This section determines the share of Al replaced by In at which ScAl3O6 (Cm) attains a lattice parameter c of 6.78 Å, with a tolerance of 0.03 Å. All runs use r2SCAN in VASP. The available runs are limited to 0, 33.3, 66.7 and 100 %.

The search starts at 0 %, where the value is 6.34 Å. The opening run sat at one end of the range of settings. Its value is too low. This leaves only the settings on one side. The search continues with 66.7 %, which yields 6.77 Å. This lies within the tolerance. The search ends here.